Among 12 crystals that contain magnesium, one with a transverse speed of sound of 3.873 km/s, within 0.100 km/s, is sought. Candidates are calculated one at a time with PBE in the unnamed code. The known mean atomic masses of the candidates are listed below.

```
candidate,structure,mean atomic mass (u)
Li4MgHg3,Im-3m,81.73
Mg2ZrSiO6,R3,26.39
MgZn2HgTe4,P-4m2,108.26
Sr3MgNb2O9,P-3m1,41.13
Mg2Zn3Te3Se2,R3m,78.55
CaMgGe,half-Heusler,45.67
MgZn3Cd2O6,P31m,45.10
Mg2Cd4TeS5,P3m1,65.51
MgMnO3,R-3,25.45
Mg6Si2B,P-62m,23.65
Li2MgSiS4,Pmn2_1,24.31
MgO,P6_3mc,20.15
```

Within crystals that contain magnesium, mean atomic mass and transverse speed of sound mostly move in opposite directions in earlier results, with a higher mean atomic mass giving a lower transverse speed of sound. This guides which candidate comes next.

The first candidate is Mg2Zn3Te3Se2, and its transverse speed of sound comes out as 2.046 km/s. The value falls short, so the next candidate has a lower mean atomic mass: Mg2ZrSiO6 (26.39 u), giving 4.521 km/s. By a straight line through the last two results, the target lies at a mean atomic mass of roughly 40.05 u. Next is Sr3MgNb2O9 (41.13 u), with a result of 3.866 km/s. This crystal is the one that was looked for, so the search ends here.